Exercise: at which biaxial strain in the (11-20) plane does the minimum direct gap of YSc3In4N8 (P3m1) reach 1.35 eV, within 0.01 eV? We answer this with calculations using LAK in VASP. Structure relaxation was done earlier, with r2SCAN. The runs can be done at -3, -2, -1 and 0 %. No other settings are possible.

Start with 0 %. The calculation returns 1.57 eV. Since the first run sits at the end of the range and gives a value that is too high, only one direction is open. We try −1 %. This gives 1.50 eV. Fit a straight line to the last two points. The target falls at about −3.1 %. So the next run is at −3 %. It gives 1.35 eV. With 1.35 eV, the run at −3 % meets the target. The search is over after three runs.

We now collect the runs in one table. They appear in the order in which they were made.

```json
[
  {"strain (%)": 0, "minimum direct gap (eV)": 1.57},
  {"strain (%)": -1, "minimum direct gap (eV)": 1.50},
  {"strain (%)": -3, "minimum direct gap (eV)": 1.35}
]
```